Selection among point defects in crystals that contain gallium by change in volume per atom

Candidates: 14 point defects in crystals that contain gallium. The change in volume per atom of each is calculated in turn with GFN1-xTB in tblite until one reaches 1.194 % within 0.090 %. Candidate distances to the site's neighbours from earlier calculations are tabulated below.

```
candidate      crystal structure                                                                defect  mean distance to neighbours (Å)
Al2GaInAsP3                   Cm                                            Mg-doped, cell of 48 atoms                             2.48
Ga4As3P                      R3m  Sn-doped, −0.5% biaxial strain in the (0001) plane, cell of 32 atoms                             2.66
Al3Ga4As7                    R3m                                            Sn-doped, cell of 42 atoms                             2.60
AlGa2As3                    P3m1                                            Bi-doped, cell of 24 atoms                             2.65
Ga5SbAs4                     R3m                                            Al-doped, cell of 30 atoms                             2.45
Al3Ga2InAs3P3                 Cm                                             S-doped, cell of 36 atoms                             2.51
Al3Ga3As4P2                 P3m1                                            Si-doped, cell of 36 atoms                             2.33
Ga3InP4                      R3m    Si-doped, +3% biaxial strain in the (0001) plane, cell of 32 atoms                             2.29
Ga3AsP2                       Cm                                                              5.56% Hg                             2.64
GaAlP2                     P-4m2                                             C-doped, cell of 32 atoms                             2.12
Al2GaBP4                      Pm                                            As-doped, cell of 32 atoms                             2.08
GaP                        I-4m2   Se-doped, +2.4% biaxial strain in the (001) plane, cell of 32 atoms                             2.58
Al4GaP5                     Imm2                                            Ge-doped, cell of 30 atoms                             2.52
AlGa2In2P5                   R3m                                            Zn-doped, cell of 30 atoms                             2.55
```

Among point defects in crystals that contain gallium, distance to the site's neighbours and change in volume per atom mostly rise together in earlier results: a larger distance to the site's neighbours goes with a larger change in volume per atom. The search uses this.

Starting with S-doped Al3Ga2InAs3P3, the calculated change in volume per atom is 0.037 %.

To raise the value, a crystal with a larger distance to the site's neighbours is taken: Ga3AsP2 with 5.56% Hg, at 2.64 Å. Its result is 1.218 %.

This is the crystal sought, and the search ends.